At what biaxial strain in the (0001) plane does the mean nearest-neighbour distance of HfTi6C2N5 (R3m) reach 2.102 Å, to within 0.002 Å? We answer this with calculations using PBEsol in VASP. Runs are available at -3.6, -2.4, -1.2 and 0 % only, so the answer must be sought among these settings.

Starting at 0 %, the result is 2.124 Å.

It is known that stretching a crystal usually moves its atoms apart. With the present result too high, that points us towards -2.4 %, and the calculation there gives 2.102 Å. This is within the tolerance, so the search stops here.